We search 10 crystals that contain silicon for a formation energy of -0.2529 eV/atom, within 0.0300 eV/atom, using PBE calculations in VASP, one candidate after another. For each candidate, the mean nearest-neighbour distance was obtained in earlier calculations. The values are collected here.

```
candidate	mean nearest-neighbour distance (Å)
TiSi5C6 (P31m)	1.901
Sc2Ta2AlGa3Si4 (C2)	2.685
Ta2SiC (R-3m)	2.328
MgCu2SiS4 (Pmn2_1)	2.231
PtSi (P2_13)	2.463
ZrSi2N4 (P2_1/m)	1.790
Si2GeSn3S12 (P1)	2.250
Ni2PtRuSi2Ge2 (Pm)	2.382
Si2Ge3Pb (I-4m2)	2.502
Si5GeSn2 (Cm)	2.465
```

Earlier results for crystals that contain silicon show that those with a larger mean nearest-neighbour distance mostly have a higher formation energy, and this guides the choice. Starting with PtSi, the result is -0.4731 eV/atom. With the value below the target, Sc2Ta2AlGa3Si4 is chosen for its larger mean nearest-neighbour distance of 2.685 Å. It yields -0.2677 eV/atom. Here the search ends, since this is the crystal we wanted.